Finding the right biaxial strain in the (001) plane for a chosen minimum direct gap in SiGe3O8 (Immm)

We look for the biaxial strain in the (001) plane that gives SiGe3O8 (Immm) a minimum direct gap of 2.707 eV, within 0.080 eV. Each run is a PBE calculation in GPAW. These calculations start from structures that were already relaxed with PBEsol. Runs were possible at a fixed set of settings only. These were -3, -1.5, 0, +1.5 and +3 %.

The first run is at 0 %. It gives 2.285 eV.

The result is below the target. We need a second point to learn the direction. At +3 %, we get 1.511 eV.

A straight line through the last two runs hits the target at about −1.6 %. The nearest available setting is −1.5 %. It gives 2.680 eV.

The value is within the tolerance. No further runs are needed.